For Zn2GaSi (Heusler), the density is to be brought to 6.7 g/cm³, within 0.1 g/cm³, by choosing the pressure. Calculations with PBEsol in VASP 6.6.1 at different settings settle the question. Here the available settings are 0, 4, 8 and 12 GPa, and results exist for no others.

The search opens with a run at 8 GPa, which gives 6.5 g/cm³. As the value we have is too low, we use the fact that pressure raises the density to decide where to go next. This points to 12 GPa, for which the calculation gives 6.7 g/cm³. Since this lies within the tolerance of the target value, we stop here, having made two runs in total.